The aim of this part of the work was to locate the biaxial strain in the (0001) plane for which the minimum direct gap of AlGa3O6 (R3) equals 3.24 eV within a tolerance of 0.02 eV. The calculations were carried out with PBE in VASP. Since runs are possible only at -1, 0, +1 and +2 %, the answer is restricted to these values.

The first calculation, at 0 %, gives 3.17 eV. As this falls short of the target and the direction of the dependence was not yet known, we made a second run at +2 % and obtained 2.76 eV. Since the change went the wrong way, the following run was placed on the opposite side, at −1 %. It gives 3.29 eV. Between the neighbouring settings −1 % and 0 % the result passes the target of 3.24 eV, yet neither setting gives a value within the tolerance, so the search concluded without a match. The nearer result belongs to −1 % (3.29 eV), and interpolating linearly suggests the target would be met at about −0.6 %.